The task is to find the biaxial strain in the (001) plane at which the strain normal to the plane of Si3Ge2C3 (Cmm2) reaches -0.82 %, to within 0.10 %. Calculations with GFN1-xTB in tblite are used to answer it. Runs are limited to -1.5, -0.75, +0.75 and +1.5 %, and no intermediate settings are available.

At +1.5 % the result is -1.47 %. It is known that a crystal that is stretched in a plane usually gets thinner across it. As the present value is too low, the next run uses +0.75 %, which returns -0.75 %. The value falls within tolerance, which concludes the search after two runs.